The question here is what pressure brings the density of Y2CdS4 (spinel) to 4.040 g/cm³, within 0.006 g/cm³. Runs with PBEsol in the unnamed code are used to find it. Calculations exist at 0, 0.5, 1 and 1.5 GPa. Settings in between were not run.

Starting at 0 GPa, the calculation gives 4.029 g/cm³. At this point the value is too low. The search continues on the side given by the fact that pressure raises the density, which leads to 1 GPa and a result of 4.087 g/cm³. The target lies between the results at 0 GPa and 1 GPa, so the next run is at 0.5 GPa, between the two. It gives 4.058 g/cm³. No setting meets the tolerance. The target of 4.040 g/cm³ lies between the results for 0 GPa and 0.5 GPa, which are neighbouring settings, but neither result is close enough. The closest is 0 GPa, with 4.029 g/cm³. A straight line between the two results reaches 4.040 g/cm³ at about 0.19 GPa.